Tuning the uniaxial stress of NiPtRu2 (P4/mmm) by strain along [100] under uniaxial stress

The question is at which strain along [100] under uniaxial stress the uniaxial stress of NiPtRu2 (P4/mmm) reaches -4.989 GPa, within 0.600 GPa. Calculations with PET-OMat-S in UPET answer it. Runs are available only at -2.4, -1.2, +1.2 and +2.4 %.

Starting at +2.4 %, the calculation gives 5.988 GPa. So far the result is too high. Because more stretching needs more tensile stress, the search moved to +1.2 %. That run gave 3.047 GPa. The last two runs, joined by a straight line, point to about -2.1 %. The next run is at -2.4 %, the nearest setting. It gives -6.068 GPa. The results at -2.4 % and +1.2 % bracket the target. So -1.2 %, which lies between them, is next. It gives -3.040 GPa. The search ends without a match. The target of -4.989 GPa falls between the results for -2.4 % and -1.2 %. These are adjacent settings. Neither is within the tolerance. -2.4 % comes closest, at -6.068 GPa. Interpolating linearly gives about -2.0 %.